**Status of the search among films that contain lanthanum for a wanted surface energy**

My aim is a crystal among 11 films that contain lanthanum with a surface energy of 0.19 J/m², give or take 0.04 J/m². I run PET-MAD-S 1.6 calculations in UPET 0.3.1 for one candidate after another.

Here are the known values of the mean nearest-neighbour distance for the candidates, taken from earlier calculations.

\begin{tabular}{lrrr}
\hline
candidate & crystal structure & film & mean nearest-neighbour distance (Å) \\
\hline
La2O3(0001) & P-3m1 & 5.9 Å & 2.421 \\
SrLaBi(100) & I4/mmm & 4.9 Å & 3.335 \\
LaBi3(111) & Cu3Au type & 11.6 Å & 3.328 \\
LaAs2(001) & P2\_1/c & 20.3 Å & 2.667 \\
LaAl3Cu(100) & I4mm & 6.4 Å & 2.590 \\
LaNbO4(001) & I4\_1/a & 11.7 Å & 1.955 \\
LaCu2Sn2(100) & P4/nmm & 6.8 Å & 2.730 \\
LaRu2P2(101) & I4/mmm & 7.6 Å & 2.458 \\
LaRhO3(001) & Pnma & 5.4 Å & 2.067 \\
LaAlSi2(11-20) & P-3m1 & 4.2 Å & 2.589 \\
LaSeBr(010) & Pnma & 4.5 Å & 2.950 \\
\hline
\end{tabular}

Among films that contain lanthanum, earlier results show that a larger mean nearest-neighbour distance mostly goes with a lower surface energy. I let this guide which candidate to try.

Starting with La2O3(0001), I get 0.83 J/m² for the surface energy.

The value is above the target. I therefore chose LaSeBr(010), with its larger mean nearest-neighbour distance of 2.950 Å, and got 0.19 J/m².

I therefore ended the search here, since this is the crystal I set out to find.